Searching among crystals of space group C2/m that contain gallium for a target density

Among 11 crystals of space group C2/m that contain gallium, we search for one with a density of 6.8 g/cm³ within 0.2 g/cm³, calculating each candidate separately with PBE in GPAW.

For every candidate, the mean atomic mass is known beforehand, as shown below.

| candidate | mean atomic mass (u) |
|---|---|
| Ga2Ni3Sn2 | 79.0 |
| HfGa6W | 97.6 |
| GaAuTe2 | 130.5 |
| Ga4GeS8 | 46.8 |
| AlGaTe3 | 95.9 |
| AlGaS3 | 38.6 |
| BaSrGa8 | 78.3 |
| Al3Ga | 37.7 |
| Mn4AlGaB4 | 36.0 |
| CrGa4 | 66.2 |
| Al2Ga | 41.2 |

The next candidate was chosen using a trend from earlier results for crystals of space group C2/m that contain gallium: a higher mean atomic mass mostly goes with a higher density.

Starting with AlGaS3, the calculated density is 3.3 g/cm³. This is too low, so a crystal with a higher mean atomic mass is next: Ga2Ni3Sn2, whose mean atomic mass is 79.0 u. It gives 7.9 g/cm³. From a straight line through the last two results, the target should lie at a mean atomic mass of about 69.3 u. CrGa4, at 66.2 u, is the nearest of those left and gives 6.8 g/cm³. The search stopped here, since this crystal gives the required value within the tolerance.